Matching a wanted band gap within crystals that contain aluminium

The aim here is to find, among 9 crystals that contain aluminium, one with a band gap of 6.14 eV to within 0.20 eV. Each candidate gets its own G0W0@PBEsol calculation in VASP, one after the other. The crystal structures were relaxed beforehand with PBE. Each candidate's mean atomic mass is known in advance, and the list is below.

\begin{tabular}{lrr}
\hline
candidate & structure & mean atomic mass (u) \\
\hline
Al2GaP3 & Cmc2\_1 & 36.10 \\
Sc3AlO6 & R3 & 25.78 \\
AlGaAsP & R3m & 50.65 \\
Al2O3 & R-3c & 20.39 \\
ScAl2GaN4 & Pm & 28.08 \\
AlBiO3 & R3m & 56.79 \\
AlInCu2O4 & P-3m1 & 41.61 \\
Al5GaN6 & P31m & 24.06 \\
Al2BN3 & Cmc2\_1 & 17.80 \\
\hline
\end{tabular}

Previous calculations on crystals that contain aluminium show a pattern: where the mean atomic mass is higher, the band gap is mostly smaller. This steers our choice.

1. First up is AlBiO3, with a band gap of 3.48 eV.
2. To bring the value up to the target, we chose a crystal with a lower mean atomic mass, namely AlInCu2O4 at 41.61 u. The result is 1.65 eV.
3. For AlInCu2O4 the result moved away from the target, which shows that the mean atomic mass alone does not settle it. The search continues. Since we fell short, the next candidate is Al2BN3, whose mean atomic mass is lower at 17.80 u. It comes out at 6.19 eV.

This is the one we were looking for, found after three runs.